### Search for a prescribed bulk modulus among crystals of three elements

Among 8 crystals of three elements, we seek one with a bulk modulus of 103 GPa ± 4 GPa, computing candidates in turn with PET-OMat-S using UPET. Each candidate's volume per atom, taken from earlier calculations, is listed in the table.

```
candidate  structure  volume per atom (Å³)
ScTaO4        I4_1md                  12.2
Ti3MoSi4        Pmmm                  14.6
Fe6CoPt         R-3m                  12.3
K4SnP2          R-3m                  38.1
MnFe14Co        Cmmm                  11.4
Co2NiCu        P-6m2                  11.1
Al2CoCu2         R3m                  13.0
Hf3Ti5N4        Amm2                  13.6
```

Earlier results for crystals of three elements show that a larger volume per atom mostly goes with a lower bulk modulus, which guides the choice.

Fe6CoPt is tried first, with a bulk modulus of 167 GPa. The value is too high. Ti3MoSi4, with a larger volume per atom (14.6 Å³), gives 143 GPa. Since the value lies above the target, we turn to K4SnP2, whose volume per atom is larger at 38.1 Å³. It gives 13 GPa. No untried candidate has a volume per atom between 14.6 Å³ and 38.1 Å³, the interval implied by the results so far and by the rule guiding the search. The search therefore ends without a match. The closest result is 143 GPa, for Ti3MoSi4.